# Finding the pressure that gives Nb (bcc) a chosen density

Using PBEsol in the unnamed code, we look for the pressure that brings the density of Nb (bcc) to 9.463 g/cm³, within 0.040 g/cm³. The runs are restricted to 0, 5, 10, 15 and 20 GPa. No other settings can be used.

We start at 0 GPa, which gives 8.824 g/cm³. As pressure raises the density, and the result so far is too low, 10 GPa is tried next. It yields 9.280 g/cm³.

The linear estimate based on the last two results is about 14.0 GPa, so the next run is at 15 GPa, the nearest available setting. It gives 9.485 g/cm³. That is within the tolerance, and the search is complete.